## Selecting from crystals of space group Fm-3m by effective electron mass

Among 13 crystals of space group Fm-3m, one with an effective electron mass of 0.46 mₑ within 0.02 mₑ is sought. r2SCAN calculations in GPAW, one candidate at a time.

From previous calculations, the candidates have the following minimum direct gaps:

| candidate | minimum direct gap (eV) |
|---|---|
| CaSiF6 | 8.31 |
| Tl2SiF6 | 5.30 |
| CsTlBr3 | 1.21 |
| Li3YBr6 | 3.74 |
| Tl3SbBr6 | 1.03 |
| ZrTiSn2O6 | 2.13 |
| Mg2FeH6 | 2.47 |
| TaAlPb2O6 | 3.17 |
| Rb2NaInF6 | 6.46 |
| Sr2SnPbO6 | 0.55 |
| K2GeF6 | 7.26 |
| Rb2InAgCl6 | 1.52 |
| Rb2NaYF6 | 7.59 |

The search is guided by earlier results for crystals of space group Fm-3m: where the minimum direct gap is larger, the effective electron mass is mostly larger as well. The first candidate, CaSiF6, gives 0.63 mₑ. Above the target, so a smaller minimum direct gap is tried next. Rb2NaInF6, at 6.46 eV, gives 0.57 mₑ. Linear estimate: minimum direct gap of about 3.07 eV. Closest remaining candidate TaAlPb2O6 (3.17 eV) gives 0.28 mₑ. By a straight line through the last two results, the target lies near a minimum direct gap of 5.21 eV. Tl2SiF6, at 5.30 eV, comes nearest and gives 0.54 mₑ. The last two results, joined linearly, point to a minimum direct gap of about 4.64 eV. Of those left, Li3YBr6 is closest (3.74 eV). Result 0.46 mₑ. This crystal is the one looked for, and the search ends here.